Among 10 crystals of three elements, the one with a minimum direct gap of 1.65 eV, within 0.09 eV, was sought by calculating one candidate after another with PW91 in FLEUR. The crystal structures used here had been relaxed beforehand with LDA.

Each candidate's mean atomic mass, available before the search, appears in the table below.

| candidate | structure | mean atomic mass (u) |
|---|---|---|
| MgZnO2 | R3m | 30.42 |
| Sc3InN4 | Cmmm | 38.21 |
| Al3AsP2 | P3m1 | 36.30 |
| NaBr2F | P4/mmm | 50.45 |
| CsBr2F | P4/mmm | 77.93 |
| GeSnTe2 | Cm | 111.63 |
| GaInN2 | P-4m2 | 53.14 |
| Cd2TeSe | P3m1 | 107.85 |
| Al3InN4 | Cmmm | 31.47 |
| LiGaO2 | P4/mmm | 27.17 |

For crystals of three elements, previous results indicate that the minimum direct gap is mostly smaller when the mean atomic mass is higher, and the search made use of this.

NaBr2F is taken first, and its minimum direct gap comes to 0.57 eV. The value is too low, which points to a crystal with a lower mean atomic mass, and LiGaO2, whose mean atomic mass is 27.17 u, yields 1.65 eV. This crystal meets the target within the tolerance and ends the search.